### Crystals of space group Cm that contain sulfur: selecting by band gap

Target: a band gap of 0.8 eV, within 0.1 eV. Candidates: 9 crystals of space group Cm that contain sulfur. Method: PBEsol in VASP 6.6.1, one calculation at a time. The atomic positions and cells were relaxed with PBE before this step.

The mean atomic mass is known for all of them. It is listed below.

```
candidate,mean atomic mass (u)
Na4SiGeS4O2,29.4
ZnHgS2,82.5
Tl3AsSe2S,125.4
Zn2CdSe2S,72.2
ZnBe3TeSe2S,51.3
Mg2ZnCdS4,44.3
Ag2Bi2Te3S3,111.3
Ag2Sb2Te3S3,93.8
Ag2As2Te3S3,84.5
```

The choice rests on earlier results for crystals of space group Cm that contain sulfur. In these, the band gap mostly falls as the mean atomic mass rises.

ZnHgS2 is calculated first. It gives 0.4 eV. The result is below the target. So the next pick is Zn2CdSe2S, with a lower mean atomic mass of 72.2 u. It gives 0.8 eV. The result is within the tolerance. The search ends with this crystal.